The question is at which biaxial strain in the (0001) plane the mean nearest-neighbour distance of Ga6AsP2N3 (P3m1) reaches 2.1011 Å, within 0.0010 Å. I answered it with calculations using PET-OMat-S in UPET 0.3.1. Runs were only possible at -2.4, -1.2, 0, +1.2 and +2.4 %, so the answer is limited to those points.

At +1.2 %, the first calculation comes out at 2.1175 Å. Given that stretching a crystal usually moves its atoms apart and that the result is too high, -1.2 % is next. That run returned 2.1060 Å.

From a linear estimate through the last two runs, the target should be near -2.2 %. The closest available setting, -2.4 %, gives 2.1006 Å. With that, the target is met within tolerance and no further runs are needed.